The question is which of 12 crystals of space group I4/mmm has a density of states near the Fermi level of 1.1 states/eV per atom, to within 0.1 states/eV per atom. The density of states near the Fermi level is calculated for one candidate at a time with the unnamed plane-wave code at the HISS level.

Previous calculations provide the volume per atom for all of the candidates. These values are given below.

| candidate | volume per atom (Å³) |
|---|---|
| CuRh2 | 13.1 |
| Rh | 13.7 |
| VW2 | 14.7 |
| WSi2 | 13.2 |
| ZrNb2CN2 | 11.1 |
| Pt3Re | 14.6 |
| Ti6Ta | 17.4 |
| CuPt8 | 14.7 |
| Ta2V | 16.5 |
| AuPt2 | 15.8 |
| AgPd3 | 15.6 |
| Pt3Mo | 14.8 |

The choice is guided by earlier results for crystals of space group I4/mmm, in which the density of states near the Fermi level is mostly higher where the volume per atom is larger.

The calculation for ZrNb2CN2, the first candidate, yields 0.3 states/eV per atom. The next candidate, AgPd3, has a larger volume per atom, namely 15.6 Å³, since the last result was too low. Its value is 0.6 states/eV per atom. The value lies below the target, and Ti6Ta, whose volume per atom of 17.4 Å³ is larger, is tried next. The result is 1.1 states/eV per atom. The result agrees with the target of 1.1 states/eV per atom to within the tolerance, so this crystal is the one required.